### Finding a crystal of the right band gap among crystals of 5 elements

The question is which of 11 crystals of 5 elements has a band gap of 1.036 eV to within 0.100 eV. The band gap is obtained candidate by candidate from PBEsol calculations in Quantum ESPRESSO 7.5. For reference, the table lists the mean nearest-neighbour distance of each candidate, taken from earlier calculations.

```
candidate,mean nearest-neighbour distance (Å)
La2YScBe4O10 (P1),1.752
NaSr6LiIr2O12 (R32),2.147
YSc3GaInN6 (Cm),2.191
NaHfTiBiO6 (F-43m),2.110
ZrTiSnPb3O9 (Pm),2.057
Ti3CoNi2Si2Ge (Pm),2.398
TaNbVSbO10 (Pm),1.834
Zn4Hg2Te4SeS (C2),2.540
Ta2WMoCN (P2/m),2.122
BaSrZrTiO6 (Pmmm),2.158
BaSrWMoO6 (P4mm),2.142
```

Earlier results for crystals of 5 elements show that those with a larger mean nearest-neighbour distance mostly have a smaller band gap, and we use this to guide the choice of the next candidate.

Beginning with Ti3CoNi2Si2Ge, we find a band gap of 0.000 eV.

The result is too low, so we pick YSc3GaInN6, which has a smaller mean nearest-neighbour distance of 2.191 Å. Its calculation gives 1.070 eV.

We have therefore found the crystal in question and can stop here.